Which of the crystals of two elements came closest to the wanted mean nearest-neighbour distance

In this example we had 8 crystals of two elements and wanted to find one with a mean nearest-neighbour distance of 2.44 Å, within 0.03 Å. We calculated the mean nearest-neighbour distance with PET-OMAD-S in UPET 0.3.1, one candidate at a time. We already had the mean atomic mass of all candidates, as shown in the table below.

\begin{tabular}{lrr}
\hline
candidate & structure & mean atomic mass (u) \\
\hline
TaAl & CsCl type & 104 \\
WS3 & ReO3 type & 70 \\
Li13Ge5 & P-3m1 & 25 \\
SiSn3 & I-42d & 96 \\
Ta2O5 & C2/c & 63 \\
Ge7C & C2/m & 65 \\
SiSb2 & Pa-3 & 91 \\
Bi3Sb & R3m & 187 \\
\hline
\end{tabular}

Our choice was guided by earlier results for crystals of two elements. In those, a higher mean atomic mass had mostly come with a larger mean nearest-neighbour distance.

1. The search started with SiSb2. The calculation gave 2.75 Å.
2. Too high. We moved to a crystal with a lower mean atomic mass and chose Ta2O5, at 63 u. Its result was 1.90 Å.
3. The last two results defined a straight line, which met the target at a mean atomic mass of about 81 u. We chose WS3 (70 u) as the closest match and obtained 2.32 Å.

At this point the search stopped without a match. Based on the results so far and the rule that guided the search, the crystal we wanted should have had a mean atomic mass between 70 u and 91 u, but none of the untried candidates fell in that range. The closest result came from WS3, with 2.32 Å.